Find, with PBEsol in VASP, the share of Co replaced by Ni that gives CoSi2 (fluorite) a mean nearest-neighbour distance of 2.3000 Å within 0.0004 Å. The search is restricted to the settings 0, 25, 50, 75 and 100 %.

A first run at 100 % yields 2.3361 Å. Since the first run, at an end setting, already gave a value that is too high, only one side is left. Next: 75 %, giving 2.3078 Å. The trend is right but too small, so 50 % follows and gives 2.3012 Å. Not far enough yet. Further on, at 0 %, the result is 2.3001 Å. The result is close enough to 2.3000 Å, so the search is complete after four runs.